The aim is to find the biaxial strain in the (001) plane at which Al4As3P (Pmm2) has a volume per atom of 22.32 Å³, within 0.03 Å³. Method: PBEsol in GPAW. Calculations can be done at 0, +1, +2 and +3 % and at no other setting.

At +1 % the result is 22.53 Å³. The value so far is too high. Since stretching a crystal usually gives it more volume, the next setting is 0 %. It gives 22.32 Å³. At 0 % the result is 22.32 Å³, which meets the target of 22.32 Å³ after two runs.